Goal: pick, from 11 crystals that contain cadmium, a crystal with a minimum direct gap of 2.3 eV within 0.1 eV. The minimum direct gap comes from LDA runs in GPAW, one candidate at a time. Before these runs, r2SCAN relaxes each crystal structure. The following table gives the mean atomic mass of every candidate.

| candidate | structure | mean atomic mass (u) |
|---|---|---|
| Mg3Cd3Te4S2 | Pm | 82.1 |
| MgCd2Te2Se | P3m1 | 97.2 |
| CdGe2SnN4 | Cm | 54.1 |
| Cd4Te3Se | Pmm2 | 113.9 |
| ZnCdSn4O10 | Amm2 | 50.8 |
| Zn5Cd3S8 | P3m1 | 57.5 |
| Cd4TeSeS2 | Cm | 90.0 |
| Cd4SeS3 | Pm | 78.1 |
| Zn2CdSeS2 | Cmc2_1 | 64.4 |
| Zn3CdTe4 | Pmm2 | 102.4 |
| K6ZnCdH10 | I-42m | 23.5 |

Earlier results for crystals that contain cadmium show that a higher mean atomic mass mostly goes with a smaller minimum direct gap. This guides the choice of the next candidate.

The search begins with MgCd2Te2Se. Its minimum direct gap comes out at 0.6 eV. That is too low, so the next candidate has a lower mean atomic mass: ZnCdSn4O10, at 50.8 u. It gives 0.9 eV. Too low. The next choice is K6ZnCdH10, with a lower mean atomic mass of 23.5 u, and it returns 3.3 eV. After three runs, the search stops with no hit. The rule that guides it points to a mean atomic mass from 23.5 u to 50.8 u, and the remaining candidates all lie outside that window. K6ZnCdH10 comes closest, with 3.3 eV.